## Selecting by Fermi velocity from a set of crystals of two elements

Calculations with r2SCAN in the unnamed code, one candidate at a time, are used to find which of 9 crystals of two elements has a Fermi velocity of 5.53 ×10⁵ m/s, within 0.06 ×10⁵ m/s. Before these calculations, the structures were relaxed with a different method, PBE+D3(BJ).

To guide the search, we use the mean atomic mass of each candidate, which is already available:

| candidate | structure | mean atomic mass (u) |
|---|---|---|
| CuBr2 | C2/m | 74.5 |
| VS2 | CdI2 type | 38.4 |
| IrS2 | CdI2 type | 85.4 |
| VS2 | R-3m | 38.4 |
| PtTe2 | CdI2 type | 150.1 |
| NbS2 | CdI2 type | 52.3 |
| VSe2 | CdI2 type | 69.6 |
| TiSe2 | CdI2 type | 68.6 |
| HfTe2 | CdI2 type | 144.6 |

Among crystals of two elements, a higher mean atomic mass mostly goes with a higher Fermi velocity, according to earlier results. This helps us choose the next candidate.

1. The first candidate is VS2 (R-3m), and its Fermi velocity comes out as 3.33 ×10⁵ m/s.
2. Too low. We therefore choose HfTe2, whose mean atomic mass is higher (144.6 u), and find 4.73 ×10⁵ m/s.
3. Since the value is too low, we look for a higher mean atomic mass. PtTe2, at 150.1 u, gives 5.57 ×10⁵ m/s.

That matches the target of 5.53 ×10⁵ m/s, and the search is complete.